For WMoS4 (P-3m1), the biaxial strain in the (0001) plane is varied until the calculated minimum direct gap equals 1.758 eV within 0.010 eV. All runs use LDA in SIESTA 5.4.2. Calculations are available only at the settings -3, -2, -1 and 0 %.

At 0 %, the first calculation yields 1.630 eV. The result of the first run, made at an end of the range, is too low. Only settings on one side are left, and −2 % comes next, giving 1.889 eV. A straight line through the last two runs reaches the target at about −1.0 %. The nearest available setting is −1 %, which gives 1.756 eV. Since this value is within the tolerance of the target value, no further runs are needed.